The thickness of a film with (110) faces at which the mean nearest-neighbour distance of CdS (zinc blende) attains 2.498 Å, to within 0.001 Å, is to be determined. For this purpose, calculations are carried out with r2SCAN using the unnamed code. The settings open to calculation are restricted to 6.2, 10.3, 14.4 and 18.5 Å.

The search is begun at 14.4 Å, where 2.508 Å is obtained.
This exceeds the target, but one run alone does not reveal how the value responds to the setting. A second run at 10.3 Å gives 2.498 Å.
This is within the tolerance, and the search ends.